Which of 12 crystals of space group P-6m2 has an elastic constant C12 of 63.38 GPa? A deviation of up to 5.00 GPa is accepted. The elastic constant C12 is computed with PET-OMat-S in UPET 0.3.1, for one crystal after another. Earlier calculations provide the starting data. The table lists the volume per atom for each candidate.

```
candidate    volume per atom (Å³)
Pb3Te2Se                     33.9
Cu2SnBi                      20.6
RbTiPBr2                     30.4
Sr2Zn5Cd5                    22.7
In3Ni6Cu2Ag                  16.0
MgPb3                        29.9
HfNbC2                       12.4
Ti6GaPb                      17.6
ScV2N2Cl                     12.6
Cu6PtRh                      12.7
BaLa3P3S                     33.5
TaSbS2                       21.1
```

In earlier results for crystals of space group P-6m2, the volume per atom and the elastic constant C12 mostly move in opposite directions. Candidates with a larger volume per atom are therefore expected to have a lower elastic constant C12. This guides the choice.

The first calculation is for MgPb3. The elastic constant C12 is 43.22 GPa. The target is higher than this result. The next choice is Sr2Zn5Cd5, whose volume per atom is smaller, at 22.7 Å³. It gives 32.02 GPa. The rule of thumb fails for Sr2Zn5Cd5, whose result moved away from the target. This shows that the volume per atom does not explain everything. The search proceeds. Since the value is too low, the next crystal needs a smaller volume per atom. In3Ni6Cu2Ag has a volume per atom of 16.0 Å³. Its calculated value is 97.40 GPa. A linear estimate from the last two results points to a volume per atom of about 19.5 Å³. The closest remaining candidate is Cu2SnBi, with 20.6 Å³. Its result is 63.05 GPa. The sought crystal has been found. No further candidates are checked.